### Searching among crystals of three elements for a set value of minimum direct gap

This search covers 12 crystals of three elements. The target is a minimum direct gap of 2.52 eV, within 0.10 eV. LDA calculations in Quantum ESPRESSO are run for one candidate at a time. The geometries used here come from an earlier relaxation with r2SCAN. The known mean atomic mass of each candidate is given in the following table.

| candidate | structure | mean atomic mass (u) |
|---|---|---|
| GaAlAs2 | I-42d | 62 |
| KClO3 | P2_1/m | 25 |
| GaInO3 | R3c | 47 |
| TiZnO3 | R-3 | 32 |
| SrWO4 | I4_1/a | 56 |
| SnSiO4 | P2_12_12 | 35 |
| YNbO4 | Cmmm | 41 |
| MgAl2C2 | P-3m1 | 20 |
| GaAlAs2 | R3m | 62 |
| Al5B2As7 | R3m | 49 |
| In2Ge2O7 | C2/m | 44 |
| YTaS4 | C2/c | 66 |

Among crystals of three elements, a higher mean atomic mass mostly goes with a smaller minimum direct gap. The search uses this rule to choose the next candidate.

The first candidate is In2Ge2O7. Its minimum direct gap comes out as 1.95 eV. The result falls short of the target. So we choose YNbO4, whose mean atomic mass is lower at 41 u. Its result is 2.39 eV. The target is estimated at a mean atomic mass of about 40 u by a straight line through the last two points, and SnSiO4, with 35 u, is the closest remaining choice. It gives 2.56 eV. This is the crystal that was looked for. No further candidates need to be checked.